The task is to find the pressure at which the lattice parameter a of ZnS (zinc blende) reaches 5.33 Å, within 0.01 Å. We answer this with r2SCAN calculations in GPAW 26.7.0. You can pick from 0, 2, 4 and 6 GPa, and no other settings are possible for the runs.

The first setting is 4 GPa, which gives 5.30 Å.

It helps to remember that pressure usually shortens the lattice parameters. Our value is too low, so 0 GPa is the next setting on the right side, and it gives 5.38 Å.

A straight line through the last two runs reaches the target at about 2.5 GPa. The nearest setting available is 2 GPa, which gives 5.34 Å.

The result lies within the tolerance, which completes the search.